The density of La2Pd3Pt3 (P-4m2) as a function of biaxial strain in the (100) plane

To pin down the biaxial strain in the (100) plane at which La2Pd3Pt3 (P-4m2) had a density of 13.41 g/cm³, within 0.02 g/cm³, a series of PBEsol runs was made in CP2K. Only a fixed set of settings was available for the simulations: -2, -1, 0, +1 and +2 %.

Starting at +2 %, the calculation returned 13.20 g/cm³. With the current value too low, the search drew on a basic fact: stretching a crystal usually lowers its density. Following it, the next run was made at 0 % and gave 13.41 g/cm³. This result fell within the tolerance, so no further runs were needed. In all, the search took two runs.